**Finding the share of Ga replaced by In that gives AlGa3O6 (Cm) the right density**

Calculations with r2SCAN in the unnamed plane-wave code are used to track down the share of Ga replaced by In at which the density of AlGa3O6 (Cm) comes to 6.28 g/cm³, allowing a margin of 0.05 g/cm³. Runs are available at 0, 33.3, 66.7 and 100 % and at no other settings.

A first calculation at 100 % yields 6.41 g/cm³. The search began at the edge of the range, where the result turned out too high. That narrowed the options to settings on one side only, and the following run, with 33.3 %, gives 5.68 g/cm³. With the target caught between 33.3 % and 100 %, a run at 66.7 % is the natural next step. It yields 6.26 g/cm³. That is within the tolerance, so the search ends there, after three runs.

Taken together, the calculations described so far appear in the following table in the order in which they were run.

| share replaced (%) | density (g/cm³) |
|---|---|
| 100 | 6.41 |
| 33.3 | 5.68 |
| 66.7 | 6.26 |